Goal: find the share of Ge replaced by Zr at which the mean nearest-neighbour distance of SiGeO4 (P2) reaches 1.6862 Å, within 0.0030 Å. Calculations with PBEsol in VASP 6.6.1. We can compute at 0, 33.3, 66.7 and 100 %, and at no setting in between.

Run 1: 33.3 %, result 1.6704 Å. Result too low, direction unknown. At 66.7 %: 1.6854 Å. The target is met within tolerance after two runs. No further runs.